Target: a uniaxial stress of 2.367 GPa for FeNiB2 (Amm2), within 0.400 GPa. The strain along [010] under uniaxial stress is varied, and each run is calculated with MACE-MPA-0 in MACE 0.3.16. Calculations are available only at -2, -1, +1 and +2 %.

We start at −1 % and obtain −2.035 GPa.

Because more stretching needs more tensile stress, a value that is too low points to the next setting, +1 %. It gives 2.136 GPa. The result is within tolerance, which ends the search after two runs.